Search for the share of Nb replaced by Ta at which NbP (I4_1md) reaches a target linear thermal expansion coefficient at 300 K

For NbP (I4_1md), the share of Nb replaced by Ta is varied until the linear thermal expansion coefficient at 300 K comes within 0.04 ×10⁻⁶/K of 6.15 ×10⁻⁶/K, with each setting calculated in UPET 0.3.1 at the PET-OMAD-S level. Calculations can be performed only at 0, 25, 50, 75 and 100 %.

Starting at 50 %, the first result is 6.37 ×10⁻⁶/K. The result is too high, and one run does not show which way the setting should be changed. A second run is therefore made at 0 %, giving 6.77 ×10⁻⁶/K. The last two runs are joined by a straight line, which meets the target at roughly 78 %. A run at 75 %, the nearest available setting, yields 6.12 ×10⁻⁶/K. This result is accepted as within the tolerance, and the search is concluded.

For reference, all runs are tabulated below in order of execution.

| share replaced (%) | linear thermal expansion at 300 K (×10⁻⁶/K) |
|---|---|
| 50 | 6.37 |
| 0 | 6.77 |
| 75 | 6.12 |